Adjusting the volume per atom of Li2TaNbO6 (R3) by varying the pressure

This section shows how the pressure needed for a volume per atom of 10.048 Å³ in Li2TaNbO6 (R3) can be found by calculation. We accept a deviation of 0.030 Å³ and use PBEsol in the unnamed code. Only the settings 0, 2, 4, 6 and 8 GPa are available for the calculations.

The first run, at 8 GPa, gives 9.914 Å³. The current value is too low. From physics we expect the following: pressure lowers the volume per atom. Following this, we continue with 4 GPa and obtain 10.188 Å³.

The last two runs define a straight line, which crosses the target at approximately 6.0 GPa. At the nearest available setting, 6 GPa, we obtain 10.046 Å³. This lies within the tolerance, and we stop the search at this point.

The following table summarizes the runs discussed so far, arranged in the sequence in which they were performed.

| pressure (GPa) | volume per atom (Å³) |
|---|---|
| 8 | 9.914 |
| 4 | 10.188 |
| 6 | 10.046 |